This section finds the biaxial strain in the (100) plane that gives Cu2SiSe3 (Cc) a refractive index at 193 nm of 2.371. The tolerance is 0.009. r2SCAN (shifted to the HSE06 gap) calculations in VASP 6.6.1 are used. Calculations can be done at 0, +1.5, +3 and +4.5 % only.

We start at 0 %. The result is 2.336. The first run used a setting at one end of the range. Its result was too low. Only settings on one side remain, so the next run uses +3 %. It gives 2.413. A linear estimate from the last two runs puts the target near +1.4 %. We run at +1.5 %, the closest setting, and get 2.372. The result meets the target of 2.371 within the tolerance. The search ends after three runs.

The following table gives every run in sequence.

```
strain (%)	refractive index at 193 nm
0	2.336
3	2.413
1.5	2.372
```